## The isotropic strain required for a target shortest interatomic distance in Ce (fcc)

At which isotropic strain does Ce (fcc) attain a shortest interatomic distance of 3.18 Å, to within 0.01 Å? This was determined from PBEsol calculations performed with the unnamed code. Calculations are available only at the following settings: -4.66, -1.95, -0.61, 0 and +0.86 %.

We began at 0 %, which yields 3.24 Å. Because stretching the lattice lengthens the bonds, a value that is too high indicates on which side the target lies. The next run was therefore made at −1.95 % and yielded 3.18 Å. With the target of 3.18 Å reproduced within the tolerance, the search is complete.